The aim was a density of states near the Fermi level of 0.393 states/eV per atom for TiBe (CsCl type), within 0.010 states/eV per atom, by varying the share of Be replaced by Ru. Calculations used LDA in ABINIT. The structures used here had been relaxed with PBEsol. Only 25, 50, 75 and 100 % are available as settings for the runs.

The first run, at 50 %, gives 0.504 states/eV per atom.
The value is too high, and one run does not show which way to go. A run at 100 % gives 0.298 states/eV per atom.
The linear estimate is 77 %. The nearest setting we can use is 75 %. It gives 0.393 states/eV per atom.
This lies within the tolerance, which ends the search after three runs.

The following table gives every run, in the order in which it was carried out.

| share replaced (%) | DOS within 0.4 eV of the Fermi level (states/eV per atom) |
|---|---|
| 50 | 0.504 |
| 100 | 0.298 |
| 75 | 0.393 |